At which share of Ru replaced by Co does the volume per atom of HfRuB (P-62m) reach 11.41 Å³, within 0.09 Å³? We answer this with calculations using LDA in SIESTA. Only the following settings can be used in a run: 0, 33.3, 66.7 and 100 %.

Run 1 is at 66.7 % and gives 11.62 Å³. Too high. A single run does not say which way to change the setting, so the next run is at 100 %. It gives 11.16 Å³. Here the search stops without success. The closest result is 11.62 Å³, from 66.7 %. It is one of two neighbouring settings, 66.7 % and 100 %, whose results lie on either side of the target of 11.41 Å³. Neither is within the tolerance. A straight line between these two results meets the target at about 82 %.